Among 12 films with (110) faces that contain titanium, one is sought with a density of states near the Fermi level of 1.916 states/eV per atom, within 0.040 states/eV per atom. Since each density of states near the Fermi level must be calculated with PBE in the unnamed plane-wave code, the candidates are taken one by one.

The table below lists the mean nearest-neighbour distance of every candidate, taken from earlier calculations.

| candidate | crystal structure | film | mean nearest-neighbour distance (Å) |
|---|---|---|---|
| HfTiSi4(110) | F222 | 4.3 Å | 2.4730 |
| Ti3CoNi2Ge6(110) | – | 10 Å, Co at the surface | 2.4360 |
| Ti2Al3Ru5(110) | – | 11 Å, Ti at the surface | 2.5803 |
| TiZn2Ni2Au(110) | P4mm | 8.4 Å | 2.5070 |
| TiTaO4(110) | I4_1md | 4.8 Å | 1.8953 |
| HfTi2(110) | C2/m | 8.8 Å | 2.7650 |
| TiAl(110) | P4/mmm | 8.0 Å | 2.7830 |
| TiVSi2Ge2(110) | F222 | 6.3 Å | 2.4526 |
| TiNb4N5(110) | I4/mmm | 8.8 Å | 2.1384 |
| TiN(110) | rock salt | 9.0 Å | 2.0484 |
| HfTi3(110) | P4/mmm | 10.6 Å | 2.8138 |
| Ti3Ni2IrGe6(110) | – | 10 Å, Ir at the surface | 2.4749 |

In earlier results for films with (110) faces that contain titanium, the mean nearest-neighbour distance and the density of states near the Fermi level mostly rise together: a larger mean nearest-neighbour distance goes with a higher density of states near the Fermi level. This is used to select the next candidate.

The calculation for TiAl(110), the first candidate, yields 1.111 states/eV per atom. This is too low, so a crystal with a larger mean nearest-neighbour distance is chosen next: HfTi3(110), with a mean nearest-neighbour distance of 2.8138 Å. It gives 1.942 states/eV per atom. This crystal is therefore the one that was sought, and the search ends here.